Question: at which biaxial strain in the (001) plane does the strain normal to the plane of CsPbCl3 (cubic perovskite) reach -0.460 %, within 0.090 %? Answered with SevenNet-0 calculations in SevenNet 0.13.0. Calculations can be done at -1.6, -0.8, +0.8 and +1.6 % only.

First run at -1.6 %: 0.884 %. So far the result is too high. Because a crystal that is stretched in a plane usually gets thinner across it, the search moves to -0.8 %. The result there is 0.446 %.

On a straight line through the last two runs, the target falls at about +0.85 %. The run at +0.8 %, closest to that, gives -0.462 %. That lies close enough to the target of -0.460 %, and the search stops here after three runs.

The table gives every run in the order it was carried out.

| strain (%) | normal strain (%) |
|---|---|
| -1.6 | 0.884 |
| -0.8 | 0.446 |
| 0.8 | -0.462 |